### Pressure and the lattice parameter c of Al2CuAg2Ir (P-4m2)

The aim of this series of runs is to find the pressure at which the lattice parameter c of Al2CuAg2Ir (P-4m2) reaches 5.4784 Å, within 0.0040 Å. Each run is a MACE-MPA-0 calculation in MACE. Calculations in this data set can be run only at 0, 4, 8, 12 and 16 GPa, and no intermediate settings are available.

The initial run is made at 0 GPa and gives 5.5069 Å. The value so far was too high, and since pressure usually shortens the lattice parameters, the search moved to 4 GPa, which gave 5.4771 Å. As this lies within the tolerance of the target, the search ended at this point. By interpolation between the calculated points, the value would be exactly 5.4784 Å at about 3.83 GPa.